## Screening crystals of two elements for a target shear modulus

I search 10 crystals of two elements for a shear modulus of 51.32 GPa, within 2.00 GPa. Each candidate gets its own SevenNet-0 calculation in SevenNet.

Earlier calculations give the mean nearest-neighbour distance for each candidate, listed below.

<table>
<tr><th>candidate</th><th>structure</th><th>mean nearest-neighbour distance (Å)</th></tr>
<tr><td>Co3Rh</td><td>Cmc2_1</td><td>2.497</td></tr>
<tr><td>V5Ir</td><td>Cmmm</td><td>2.557</td></tr>
<tr><td>Co5Cu</td><td>P-6m2</td><td>2.461</td></tr>
<tr><td>MgPd</td><td>CsCl type</td><td>2.760</td></tr>
<tr><td>CoCu3</td><td>Cmmm</td><td>2.481</td></tr>
<tr><td>TiTa7</td><td>P2/m</td><td>2.845</td></tr>
<tr><td>TaB2</td><td>P6/mmm</td><td>2.011</td></tr>
<tr><td>SiGe11</td><td>P3m1</td><td>2.471</td></tr>
<tr><td>In4Pt</td><td>Im-3m</td><td>2.754</td></tr>
<tr><td>RhSb3</td><td>Im-3</td><td>2.646</td></tr>
</table>

Among crystals of two elements, a larger mean nearest-neighbour distance mostly goes with a lower shear modulus, according to earlier results. That guides which candidate I try.

First comes SiGe11. Its shear modulus is 17.45 GPa. Too low, so I move to a smaller mean nearest-neighbour distance. TaB2 has 2.011 Å and comes out at 96.58 GPa. Too high, so I move to a larger mean nearest-neighbour distance. Co5Cu has 2.461 Å and comes out at 50.76 GPa. With 50.76 GPa, Co5Cu meets the target. That takes three runs.